Screening films that contain tellurium for a target ionisation energy

Calculations with r2SCAN+D3(BJ) in the unnamed plane-wave code, one candidate at a time, are used to find which of 9 films that contain tellurium has an ionisation energy of 4.7 eV, allowing 0.1 eV.

Earlier calculations already provide the mean nearest-neighbour distance of each candidate, listed in the table below.

| candidate | crystal structure | film | mean nearest-neighbour distance (Å) |
|---|---|---|---|
| MgHgTe2(110) | I-42d | 9.1 Å | 2.75 |
| MgZn2Te3(100) | Imm2 | 10.9 Å | 2.63 |
| Zn2BeTeSe2(11-20) | P3m1 | 9.9 Å | 2.33 |
| Sr5TeSe4(001) | I4/m | 9.4 Å | 3.10 |
| GaHgSbTe(11-20) | R3m | 8.9 Å | 2.66 |
| Ag2GeTeS2(010) | Imm2 | 5.9 Å | 2.35 |
| MgZnHgTe3(100) | Imm2 | 11.2 Å | 2.69 |
| Zn4CdTe4Se(100) | Imm2 | 4.3 Å | 2.52 |
| Zn5Be15Te2S18(11-20) | – | 9 Å, Te at the surface | 2.09 |

For films that contain tellurium, previous calculations show that those with a larger mean nearest-neighbour distance usually have a lower ionisation energy, and the search makes use of this trend.

For GaHgSbTe(11-20), the first crystal tried, the result is 5.0 eV. Since the value is above the target, the search moves to a crystal with a larger mean nearest-neighbour distance, namely MgHgTe2(110) (2.75 Å), which gives 5.6 eV. MgHgTe2(110) breaks the rule of thumb by moving away from the target, so more than the mean nearest-neighbour distance must be at work. The search continues nonetheless. Since the value is above the target, the search moves to a crystal with a larger mean nearest-neighbour distance, namely Sr5TeSe4(001) (3.10 Å), which gives 4.7 eV. This is within the tolerance of the target value, so this crystal is the answer.